This section determines the biaxial strain in the (001) plane at which Si2Ge3Sn (C222) has a volume per atom of 24.0 Å³, to within 0.1 Å³, using PET-OMat-S calculations in UPET. Only a fixed set of settings could be run, namely -2, -1, 0, +1 and +2 %.

At 0 %, the first calculation yielded 24.3 Å³.
The last result was too high, and because stretching a crystal usually gives it more volume, the following run used -1 %. It returned 24.0 Å³.
The result meets the target of 24.0 Å³ within the tolerance, which ended the search after two runs.